Goal: a Debye temperature of 356 K, within 6 K. Candidates: 12 crystals that contain sulfur. Method: PBEsol in Quantum ESPRESSO, one candidate per run.

From earlier calculations, the volume per atom of each candidate is known:

| candidate | volume per atom (Å³) |
|---|---|
| AlAgS2 (I-42d) | 20.7 |
| Zn4TeSe2S (Pm) | 22.8 |
| Pb2SeS (P4/mmm) | 27.1 |
| MgS (zinc blende) | 22.5 |
| MgCdSeS (P3m1) | 25.3 |
| Mg3Te2S (P3m1) | 29.4 |
| Pb2TeS (P4/mmm) | 29.7 |
| Pb6SeS5 (P-3m1) | 26.1 |
| AlAgS2 (P3m1) | 17.9 |
| Na2SnAs2S6 (P-3) | 22.3 |
| Sr3SeS2 (P-3m1) | 27.6 |
| Cs4SeS4 (P-43m) | 36.6 |

Among crystals that contain sulfur, earlier results link volume per atom and Debye temperature: those with a larger volume per atom mostly have a lower Debye temperature. This helps us pick. For Mg3Te2S, the first candidate, the Debye temperature is 212 K. The result is below the target. Next: a crystal with a smaller volume per atom, namely AlAgS2 (I-42d) (20.7 Å³). Result: 281 K. Since the result is too low, we choose a crystal with a smaller volume per atom. This is AlAgS2 (P3m1), at 17.9 Å³. Its result is 354 K. The result is within the tolerance of the target. We have found the crystal.